I looked among 12 crystals that contain palladium for a maximum zone-centre phonon frequency without LO shift of 233.1 cm⁻¹, within 6.0 cm⁻¹. The maximum zone-centre phonon frequency without LO shift was calculated for one candidate after another, with MACE-MPA-0 in MACE 0.3.16.

Below, each candidate is listed with its known mean atomic mass.

\begin{tabular}{lrr}
\hline
candidate & structure & mean atomic mass (u) \\
\hline
Ni7Pd & Fm-3m & 65 \\
Co4Pd & I4/mmm & 68 \\
Au3Pd3Sn2 & P-6m2 & 143 \\
CoNi2Pd & Cmmm & 71 \\
Pd6Si2Ge & P-62m & 85 \\
MnFePd9Pt & P3m1 & 105 \\
CuPd2 & I4/mmm & 92 \\
Fe2Pd3Pt3 & P4mm & 127 \\
FeNi2Pd2Pt & C2 & 97 \\
CoPdRu2Si8 & R3m & 49 \\
CuPd & CsCl type & 85 \\
Pd3PtSi2Ge2 & Amm2 & 89 \\
\hline
\end{tabular}

I relied on a trend seen in earlier results for crystals that contain palladium: where the mean atomic mass is higher, the maximum zone-centre phonon frequency without LO shift mostly falls. The first candidate is Fe2Pd3Pt3, and its maximum zone-centre phonon frequency without LO shift comes out as 206.1 cm⁻¹. Since the result is too low, the next candidate has a lower mean atomic mass. I chose MnFePd9Pt (105 u), which gives 211.4 cm⁻¹. Too low, so I looked for a lower mean atomic mass and took FeNi2Pd2Pt (97 u). The result is 240.7 cm⁻¹. Outcome of the search: no crystal found. Judging from the results and the rule I followed, the mean atomic mass of the wanted crystal should lie between 97 u and 105 u, yet no remaining candidate has a value there. Closest result: FeNi2Pd2Pt, 240.7 cm⁻¹.